### Search for the pressure that gives TaVS5 (P2/m) the wanted volume per atom

The aim is to find the pressure at which TaVS5 (P2/m) has a volume per atom of 17.5 Å³ (within 0.1 Å³), using PBEsol calculations carried out with the unnamed plane-wave code. At 0, 2, 4 and 6 GPa, and at no other setting, runs could be performed.

A value of 19.3 Å³ is obtained in the first run, at 2 GPa.

Given that pressure lowers the volume per atom, and that the value so far is too high, the next setting is 6 GPa. It gives 17.5 Å³.

With this value inside the tolerance, the search is complete.